# Finding the pressure that gives CsCuCl3 (P6_3/mmc) a target volume per atom

Using PBE in VASP, the pressure was adjusted from run to run to bring the volume per atom of CsCuCl3 (P6_3/mmc) to 26.49 Å³, within 0.20 Å³. The available settings are limited to 0, 1, 2 and 3 GPa.

Run 1 is at 0 GPa and gives 28.19 Å³. It is known that pressure lowers the volume per atom. As the value at this point was too high, 1 GPa was chosen next and returned 26.57 Å³. The result at 1 GPa, 26.57 Å³, is within tolerance. In total, two runs were needed.